At which biaxial strain in the (0001) plane does the strain normal to the plane of SrMgSe2 (R-3m) reach −0.57 %, within 0.10 %? Calculations with PBEsol in VASP answer this. The calculations are limited to -1.5, -0.75, +0.75 and +1.5 %.

First result: 0.56 %, at −0.75 %.

So far the result is too high, and a crystal that is stretched in a plane usually gets thinner across it. The search therefore moves to +0.75 %, with −0.57 %. The result is within tolerance, which ends the search after two runs.